# La2Ti3ZnO10 (I-4m2): finding the biaxial strain in the (001) plane that gives the wanted band gap

This search looks for the biaxial strain in the (001) plane giving La2Ti3ZnO10 (I-4m2) a band gap of 2.746 eV, with a tolerance of 0.005 eV. Each run is an LAK calculation in VASP. The crystal structures had been relaxed beforehand with PBE. The set-up allows -0.5, 0, +0.5 and +1 % only, so any answer has to come from one of these.

A first calculation at -0.5 % comes out at 2.780 eV. As the opening run used the end-most setting and the result was too high, the search can only go one way from here. +0.5 % gave 2.744 eV. That is within the tolerance of the target, so the search stops here after two runs. For the record, interpolation gives about +0.444 % as the setting for exactly 2.746 eV.